Finding the biaxial strain in the (100) plane that gives ZrCu (Cm) the mean nearest-neighbour distance we want

The question here is simple: which biaxial strain in the (100) plane gives ZrCu (Cm) a mean nearest-neighbour distance of 2.6464 Å, to within 0.0030 Å? We answer it step by step with PBEsol calculations in VASP 6.6.1. You cannot pick any setting you like, though. A run can be carried out at -2.4, -1.2, 0, +1.2 and +2.4 % only.

A first run at -1.2 % returns 2.5969 Å. At the moment the value is too low. It helps to recall that stretching a crystal usually moves its atoms apart. Following this, we choose 0 %, and the result is 2.6157 Å.

Using a linear estimate based on the last two runs, the target should lie at about +2.0 %. We try +2.4 %, the nearest available setting, which gives 2.6460 Å. This is within the tolerance, so the search ends here.